Among 8 crystals of space group R3, we look for a minimum direct gap of 2.305 eV. Anything within 0.060 eV will do. The minimum direct gap comes from PBEsol calculations in FLEUR MaX-R8.1, done for one candidate after another. All structures had already been relaxed with LDA. The calculations here used those structures. The mean atomic mass needs no new calculation. Here are the known values for all candidates.

| candidate | mean atomic mass (u) |
|---|---|
| AlGaIn2O6 | 42 |
| ScGaIn2O6 | 44 |
| SrSc2TiO6 | 32 |
| GaIn2BiO6 | 60 |
| YAl3O6 | 27 |
| Fe3RuC4 | 40 |
| LuGaIn2O6 | 57 |
| Sc2AlInO6 | 33 |

Here a rule from crystals of space group R3 helps. As the mean atomic mass goes up, the minimum direct gap mostly goes down in these crystals. We choose accordingly.

Candidate one is ScGaIn2O6, with a result of 2.732 eV. Above the target, so the next candidate should have a higher mean atomic mass. LuGaIn2O6, at 57 u, gives 2.290 eV. This crystal is the one we were looking for.